Target density of states near the Fermi level of PtSi (Pnma) by varying the thickness of a film with (010) faces

We searched for the thickness of a film with (010) faces that brings the density of states near the Fermi level of PtSi (Pnma) to 0.359 states/eV per atom within 0.001 states/eV per atom, using PBEsol in VASP. We can run at 3.6, 5.4, 7.2 and 9 Å and at no other setting.

At 5.4 Å, the starting value is 0.397 states/eV per atom. That is too high, and one run does not show which way to go, so a second run follows at 3.6 Å. It gives 0.617 states/eV per atom. That moved away from the target. Going the other way, to 7.2 Å, gives 0.362 states/eV per atom. Continuing in the same direction to 9 Å gives 0.360 states/eV per atom, since the last step was not enough. The target, 0.359 states/eV per atom, is met within tolerance, and the search ends.